## Selecting among crystals of space group Cm that contain selenium by volume per atom

Calculations with PET-OMAD-S in UPET determine the volume per atom of 15 crystals of space group Cm that contain selenium, one at a time, until one comes to 26.4 Å³, within 0.4 Å³.

For each candidate, the mean atomic mass is known in advance:

```
candidate      mean atomic mass (u)
GeSnSb4Se8                    93.58
Zn2Cd3HgSe6                   95.20
Zn6Se5S                       68.27
Mg4Cd2Te3Se2S                 74.57
Tl2Bi2Te3Se                  161.06
Hg6Te5Se                     160.04
Mg5TeSe2S2                    47.12
Pt2Sn2SeS7                    77.58
Zn5CdTeSe3S2                  72.33
Zn4TeSe3                      78.25
Cu2HgSnTeSeS2                 89.64
Zn5CdTe3Se3                   88.25
ZnHg3Te2Se2                  135.04
Cu2HgGeTeSeS2                 83.88
Cu2HgSiTeSeS2                 78.31
```

Earlier results for crystals of space group Cm that contain selenium show that those with a higher mean atomic mass mostly have a larger volume per atom. This trend guided the choice of candidates.

First, Zn5CdTeSe3S2 is calculated: 23.0 Å³.

The target lies above this value, so Zn2Cd3HgSe6, at a higher mean atomic mass of 95.20 u, is calculated next: 26.2 Å³.

This is the crystal sought. The search took two runs.